For Co8SiGe3 (Imm2), we looked for the pressure at which the lattice parameter a was 3.8686 Å, give or take 0.0030 Å. We ran LDA in SIESTA at one setting after another. We could only run calculations at 0, 4, 8 and 16 GPa, so we limited the search to these settings.

As a starting point we chose 0 GPa. The result was 3.9053 Å.

At this point the value was too high. We knew that pressure usually shortens the lattice parameters, so we chose 8 GPa as the next setting, on the side that this pointed to. It gave 3.8685 Å.

This met the target of 3.8686 Å within the tolerance, so we stopped.

Interpolating between the runs, we estimated that exactly 3.8686 Å would be reached at about 7.98 GPa.